We ask at which share of Si replaced by Ge the band gap of Si3SnO8 (C2) reaches 2.788 eV, within 0.040 eV, and answer this with calculations using PBEsol in the unnamed plane-wave code. Only the settings 0, 33.3, 66.7 and 100 % enter the calculations, so the answer must come from among them.

At 66.7 %, the first calculation yields 2.931 eV. This is too high, and a single run does not show which way to go, so a second run follows at 0 %. It gives 3.543 eV. Since the last step points in the wrong direction, the search switches to 100 % on the other side. It gives 2.785 eV. This meets the target of 2.788 eV within the tolerance, so no further runs are needed.